**Finding the biaxial strain in the (001) plane that gives Sr2NbAlO6 (P4/mmm) a target in-plane stress**

Which biaxial strain in the (001) plane gives Sr2NbAlO6 (P4/mmm) an in-plane stress of 3.6 GPa, within 0.7 GPa? We address this with LDA calculations in Quantum ESPRESSO 7.5. Calculations are available only at -1.6, -0.8, +0.8 and +1.6 %.

Our first run uses +1.6 % and returns 6.3 GPa.

The current result is too high. It is known that more stretching needs more tensile stress. This points to +0.8 %, which yields 3.3 GPa. The target, 3.6 GPa, is thus met within the tolerance. In total the search took two runs.